Among 16 films with (0001) faces, the aim is one with a minimum direct gap of 3.506 eV, within 0.100 eV. Candidates are calculated one after another with PBE in GPAW. Below is the mean nearest-neighbour distance of each candidate, taken from earlier calculations.

```
candidate       crystal structure                    film  mean nearest-neighbour distance (Å)
Si2SO3(0001)                    –   7 Å, S at the surface                                1.687
MgO(0001)                P6_3/mmc                   8.5 Å                                2.034
InCu3O2(0001)                R-3m                   6.5 Å                                1.945
GeO2(0001)                 P3_121                   5.8 Å                                1.729
AlP(0001)                    R-3m                   6.6 Å                                2.256
In2O3(0001)                  R-3c                   4.9 Å                                2.047
Te(0001)                   P3_121                   6.0 Å                                3.090
TiC(0001)                P6_3/mmc                   8.6 Å                                2.077
Al2Rh4S9(0001)                  –  8 Å, Al at the surface                                2.337
Na3P(0001)               P6_3/mmc                   4.4 Å                                2.894
Li3Bi(0001)              P6_3/mmc                   4.3 Å                                2.676
In2Rh4S9(0001)                  –  8 Å, In at the surface                                2.359
Sn3N4(0001)                P6_3/m                   6.9 Å                                2.011
SiO2(0001)                 P3_221                   7.3 Å                                1.601
Si3N4(0001)                P6_3/m                   5.9 Å                                1.676
Si2SeO3(0001)                   –  7 Å, Se at the surface                                1.711
```

Earlier results for films with (0001) faces show that those with a larger mean nearest-neighbour distance mostly have a smaller minimum direct gap. I used this to choose the candidates. I started with Si3N4(0001). Its minimum direct gap comes out as 2.248 eV. Since the value is too low, the next choice is SiO2(0001), whose mean nearest-neighbour distance is smaller at 1.601 Å. The result is 3.518 eV. This crystal is the one being sought, so the search ends after two runs.